## Crystals that contain scandium: locating a crystal by its Young's modulus

The aim is to find, among 11 crystals that contain scandium, one with a Young's modulus of 59.88 GPa (tolerance 2.00 GPa). Each candidate is calculated in turn with PBE+D3(BJ) in VASP 6.6.1. For reference, here is the mean nearest-neighbour distance of every candidate, taken from earlier calculations:

```
candidate  structure  mean nearest-neighbour distance (Å)
ScSbSe3          R3m                                 2.71
ScNbP2I2          Pm                                 2.58
Sc2Zn2S5       P-3m1                                 2.49
Sc2Te2Se         R3m                                 2.77
ScAgBr4         P2/m                                 2.68
ScAgI4          P2/m                                 2.90
ScI3           P-31m                                 2.88
ScInSe3         P3m1                                 2.60
LaScTe3         P3m1                                 2.89
ScGaO3          P3m1                                 1.93
LuScI2O2        P4mm                                 2.51
```

The choice is guided by earlier results for crystals that contain scandium, where a larger mean nearest-neighbour distance mostly came with a lower Young's modulus.

Starting with ScI3, the Young's modulus comes out as 22.15 GPa.

Since the value is too low, a smaller mean nearest-neighbour distance is needed. ScNbP2I2, with 2.58 Å, gives 34.80 GPa.

A linear estimate through the last two runs gives about 1.99 Å in mean nearest-neighbour distance. The closest candidate not yet run is ScGaO3, at 1.93 Å. It gives 131.76 GPa.

Fitting a line through the last two results gives a mean nearest-neighbour distance of roughly 2.41 Å. Of the remaining crystals, Sc2Zn2S5 comes closest with 2.49 Å, and gives 79.15 GPa.

That is above target. Next is LuScI2O2, with a larger mean nearest-neighbour distance of 2.51 Å. Result: 62.73 GPa.

Result after five runs: no hit. Based on the values so far and the search rule, the crystal being sought should have a mean nearest-neighbour distance between 2.51 Å and 2.58 Å, but none of the untried candidates falls in that range. Closest was LuScI2O2 at 62.73 GPa.